**Screening crystals of space group I4/mmm that contain oxygen for a target Young's modulus**

We look for a crystal with a Young's modulus of 120.0 GPa, within 7.0 GPa, among 13 crystals of space group I4/mmm that contain oxygen. Each candidate is calculated separately with MACE-MPA-0, using MACE. Earlier calculations provide the volume per atom for every candidate. These values are collected in the following table.

| candidate | volume per atom (Å³) |
|---|---|
| Sr2Mg3As2O2 | 18.565 |
| Ba2Hf2S5O | 22.994 |
| Cd5Se4O | 21.977 |
| Gd2YO2 | 25.667 |
| Sc2SeO2 | 14.904 |
| BaO2 | 17.408 |
| Y2AgO4 | 13.679 |
| Sr3Al2O6 | 13.242 |
| Ba4ZrHf2TiO12 | 14.554 |
| La2CoO4 | 13.761 |
| Zr3Hf2O10 | 11.217 |
| K5NaAu2O2 | 27.596 |
| TaNbAl2Pb4O12 | 12.758 |

The search is guided by a trend seen in earlier results for crystals of space group I4/mmm that contain oxygen, where a larger volume per atom mostly comes with a lower Young's modulus.

For Ba2Hf2S5O, the first candidate, the result is 104.8 GPa.

To raise the value toward the target, we move to a smaller volume per atom with Sr2Mg3As2O2, whose volume per atom is 18.565 Å³. Its result is 116.2 GPa.

Its result matches the target of 120.0 GPa within the tolerance, so the search stops after two runs with this crystal.